Among 11 films that contain oxygen, we searched for one with an electron affinity of 4.593 eV, within 0.060 eV, calculating the electron affinity with PBEsol in CP2K for one candidate at a time. The calculations were carried out on structures relaxed with PBE. The following table lists the candidates together with their band gap, taken from earlier calculations.

| candidate | crystal structure | film | band gap (eV) |
|---|---|---|---|
| Cu2O(111) | Pn-3m | 10.0 Å | 0.4 |
| PbAs2O6(11-20) | P-31m | 10.0 Å | 2.6 |
| MgWO4(010) | P2/c | 5.8 Å | 3.9 |
| SiO2(100) | I4_1/amd | 3.5 Å | 5.1 |
| MgZnCd2S2O2(110) | Amm2 | 8.7 Å | 1.2 |
| AlInO3(010) | Cc | 12.3 Å | 2.0 |
| Ce2ZrO6(10-10) | P-3m1 | 6.6 Å | 2.0 |
| ZrHfO4(100) | P2_1 | 5.1 Å | 3.4 |
| AlAgO2(11-20) | R-3m | 7.3 Å | 1.3 |
| MgSn2O3(010) | P2_1/m | 4.0 Å | 2.4 |
| KAlMo2O8(10-10) | P-3m1 | 4.9 Å | 0.4 |

Candidates were chosen according to earlier findings for films that contain oxygen, in which a larger band gap mostly accompanied a smaller electron affinity.

The search started with SiO2(100) and obtained 3.172 eV.

To raise the result, we selected PbAs2O6(11-20), whose band gap of 2.6 eV was smaller, and obtained 4.512 eV.

A straight line through the last two results placed the target at a band gap of about 2.4 eV. Of the remaining candidates, MgSn2O3(010) came closest, with 2.4 eV, and gave 2.453 eV.

The result for MgSn2O3(010) moved away from the target, contrary to the rule of thumb, so the band gap did not determine the outcome alone. The search continued. Since the value fell short of the target, the next candidate was chosen with a smaller band gap. The calculation for Cu2O(111) (0.4 eV) yielded 4.614 eV.

This value fell within the tolerance, so the crystal was accepted and the search was concluded.